Using the unnamed code with PBE, we search for the biaxial strain in the (110) plane giving Ce2SiSnO8 (I-4m2) a volume per atom of 14.19 Å³, within 0.02 Å³. We can run at -2, -1, 0, +1 and +2 % only.

First, at +2 %: 14.46 Å³. The value so far is too high. Since stretching a crystal usually gives it more volume, the next run uses +1 %, which gives 14.37 Å³. From a straight line through the two latest results, the target should lie near -1.0 %. The closest setting, -1 %, gives 14.19 Å³. That is close enough to the target of 14.19 Å³, and the search stops here.